# Worked problem: a target minimum optical phonon frequency among crystals that contain phosphorus

From 9 crystals that contain phosphorus, find one with a minimum optical phonon frequency of 156.29 cm⁻¹, to within 3.00 cm⁻¹. Candidates are calculated singly with PET-OMat-S in UPET.

Given data: the bulk modulus of every candidate, taken from earlier calculations.

| candidate | bulk modulus (GPa) |
|---|---|
| Li2Zn2AsP (R3m) | 59.0 |
| In4SbAs2P (Pmm2) | 46.5 |
| Nb2AsP (Imm2) | 171.7 |
| Al3In2P5 (Imm2) | 73.0 |
| Ga5SbAs2P2 (I-4m2) | 60.4 |
| Ga2InBi2P (P3m1) | 37.6 |
| GaB3Sb2AsP (Pm) | 92.0 |
| AlBSbP (Pmm2) | 79.4 |
| Al2In3P4N (R3m) | 74.3 |

To choose the next candidate, use the trend seen earlier for crystals that contain phosphorus: those with a higher bulk modulus mostly have a higher minimum optical phonon frequency.

1. First comes In4SbAs2P. Its minimum optical phonon frequency is 41.73 cm⁻¹.
2. Below the target: a higher bulk modulus is needed, and Nb2AsP, at 171.7 GPa, gives 154.65 cm⁻¹.

Match found. The search is complete after two runs.